We set out to find which biaxial strain in the (0001) plane gives Ca2N (R-3m) a basal-plane Drude plasma energy of 3.33 eV, within 0.01 eV, by calculating with revPBE in SIESTA 5.4.2. The choice is limited, as the calculations can be carried out only at -1.5, -0.75, 0, +0.75 and +1.5 %.

A first calculation at 0 % comes out at 3.30 eV. That is too low, and a single run does not show which way to go, so a second is made at +0.75 %. It gives 3.28 eV. That moved away from the target, so we turn round and try -0.75 % on the other side, which gives 3.33 eV. That is within the tolerance, so the search stops here.

Below, the runs are listed one by one, in the same order as they were performed.

```
strain (%),basal-plane Drude plasma energy (eV)
0,3.30
0.75,3.28
-0.75,3.33
```